### Search over pressure for a target density in TaInN2O (C2/m)

The question is at which pressure the density of TaInN2O (C2/m) reaches 9.38 g/cm³, within 0.03 g/cm³. Calculations with PBEsol in VASP answer it. Runs are available only at 0, 3, 6 and 12 GPa.

The first run, at 0 GPa, gives 9.32 g/cm³.

So far the result is too low. Because pressure raises the density, the search moved to 3 GPa. That run gave 9.46 g/cm³.

The settings 0 GPa and 3 GPa are neighbours. The target of 9.38 g/cm³ lies between their results. Neither result is within the tolerance. The closer one is 0 GPa, with 9.32 g/cm³. A straight line between the two results reaches the target at about 1.3 GPa.